At which biaxial strain in the (001) plane does the Fermi velocity of NiCu (P4/mmm) come to 3.06 ×10⁵ m/s, within 0.01 ×10⁵ m/s? This is determined from PBEsol calculations carried out in the unnamed plane-wave code. Within the present scheme, calculations are possible exclusively at -2.4, -1.6, -0.8 and 0 %.

At 0 %, the first calculation yields 2.92 ×10⁵ m/s. The search began at an extreme of the available settings. The value obtained there was too low, which leaves only settings on one side. Of these, -0.8 % is taken next and gives 2.99 ×10⁵ m/s. A straight line through the last two runs reaches the target at about -1.60 %. The nearest available setting, -1.6 %, gives 3.06 ×10⁵ m/s. This value meets the target of 3.06 ×10⁵ m/s within the tolerance, and no further run is needed.

A complete record of the runs described above, in the order in which they were made, is given in the following table.

\begin{tabular}{lr}
\hline
strain (\%) & mean Fermi velocity (×10⁵ m/s) \\
\hline
0 & 2.92 \\
-0.8 & 2.99 \\
-1.6 & 3.06 \\
\hline
\end{tabular}